## Finding the biaxial strain in the (001) plane that gives LaVO3 (Pnma) a target strain normal to the plane

This page tracks a search for the biaxial strain in the (001) plane that brings the strain normal to the plane of LaVO3 (Pnma) to 1.113 % within 0.100 %, with each run done in SevenNet 0.13.0 at the SevenNet-0 level. Runs are only possible at the following settings: -1, -0.5, +0.5 and +1 %.

The first run, at +0.5 %, gives -0.591 %.

Our current value is too low. Physics points the way here: a crystal that is stretched in a plane usually gets thinner across it. Following that, we moved to -1 % and obtained 1.150 %.

With 1.150 % at -1 %, the target of 1.113 % is met, and the search ends after two runs.